**Locating the strain along [0001] under uniaxial stress at which SiO2 (P3_121) attains a given density**

To establish the strain along [0001] under uniaxial stress that gives SiO2 (P3_121) a density of 2.75 g/cm³ (tolerance 0.01 g/cm³), a series of non-SCC DFTB calculations was performed with DFTB+. Runs are available at -2, -1, 0, +1 and +2 % and at no other settings.

At 0 %, the initial run gave a value of 2.71 g/cm³. The current result was too low, and given that stretching a crystal usually lowers its density, the appropriate next setting was -2 %. This run returned 2.76 g/cm³.

The result is within the tolerance, and no further runs were needed. In total the search took two runs. By interpolation, the precise value of 2.75 g/cm³ corresponds to about -1.60 %.